We searched for the biaxial strain in the (001) plane that gave Co4NiSi10 (Immm) a density of 4.996 g/cm³, within 0.009 g/cm³. The calculations used PBEsol in GPAW. The answer had to come from runs at -1.6, -0.8, 0, +0.8 and +1.6 %. Those were the only settings allowed.

First we tried 0 %. That gave 5.037 g/cm³. So far the result was too high. It is known that stretching a crystal usually lowers its density. That pointed to +0.8 % as the next setting. The run gave 4.996 g/cm³. The target was 4.996 g/cm³, and this result fell within the tolerance. The search ended.